**Using share of Sc replaced by In to adjust the Debye temperature of ScN (rock salt)**

The goal is a Debye temperature of 744.87 K for ScN (rock salt), with a tolerance of 20.00 K. We vary the share of Sc replaced by In and calculate each case with PBEsol in the unnamed plane-wave code. Runs can only be made at 0, 25, 50, 75 and 100 %.

A first calculation at 0 % gives 906.58 K.

The first setting tried was the outermost one available. The value it produced was too high. Only one direction is left open. The next run uses 50 % and returns 621.34 K.

Following the straight line through the last two runs leads to about 28 %. So the next run is at 25 %, which yields 735.75 K.

That value is near enough to the target, so we stop after three runs.